Selecting from crystals that contain gallium by maximum zone-centre phonon frequency without LO shift

The target is a maximum zone-centre phonon frequency without LO shift of 538.86 cm⁻¹, with a tolerance of 20.00 cm⁻¹. We compute candidates from 11 crystals that contain gallium one after the other, using SevenNet-0 in SevenNet.

The mean atomic mass is already known for every candidate. The table lists it:

| candidate | mean atomic mass (u) |
|---|---|
| AlGaN2O8 (C2) | 21 |
| Al3Ga2P4N (Cm) | 36 |
| AlGa3In2N6 (P3m1) | 46 |
| Ba2LiGaO4 (P4/mmm) | 52 |
| Ti2GaCuO6 (R3) | 32 |
| GaSbO4 (P3_121) | 43 |
| YSc3Ga3In2N9 (P31m) | 44 |
| Ga4NiCu4Au (P4mm) | 79 |
| Ga2Pt8Te (P4/mmm) | 166 |
| GaBAs2 (R3m) | 58 |
| ScAlGa2O6 (Cm) | 31 |

Among crystals that contain gallium, a higher mean atomic mass has mostly gone together with a lower maximum zone-centre phonon frequency without LO shift in earlier results, and the search makes use of this.

The search opens with ScAlGa2O6. Its maximum zone-centre phonon frequency without LO shift is 718.13 cm⁻¹. Too high. Next comes GaBAs2, with a higher mean atomic mass of 58 u. We obtain 534.20 cm⁻¹. The calculation for GaBAs2 gives 534.20 cm⁻¹, which lies within the tolerance. The search ends after two runs.